Which share of N replaced by S gives Al4GaInN6 (Cm) a maximum gap near the Fermi level of 2.290 eV within 0.060 eV? Runs with PBE in VASP 6.6.1 answer this. Of all settings, only 0, 5.56, 8.33 and 16.67 % can be used for runs.

At 5.56 %: 1.923 eV. Too low, direction unknown from one run. Second run at 16.67 % gives 1.098 eV. By a straight line through the last two runs, the target lies at about 0.6 %. Run at 0 %, the nearest available: 2.283 eV. The search is complete after three runs, as this result lies within tolerance.